We ask at which thickness of a film with (10-10) faces the mean nearest-neighbour distance of AlP (wurtzite) reaches 2.354 Å, within 0.002 Å, and answer with PET-OMat-S calculations in UPET 0.3.1. We restrict the search to 6.7, 10, 13.4 and 16.7 Å, since these are the only settings at which a run is possible.

We start with 6.7 Å and obtain 2.312 Å.

Our first choice is the setting at one end of the range, and the result is too low. Only one side is left to search. We continue with 10 Å, which gives 2.335 Å.

The direction is right and the step too short, so we continue to 13.4 Å and obtain 2.347 Å.

The last step goes the right way but not far enough, so we move on to 16.7 Å. It gives 2.354 Å.

This is within the tolerance, so the search stops here.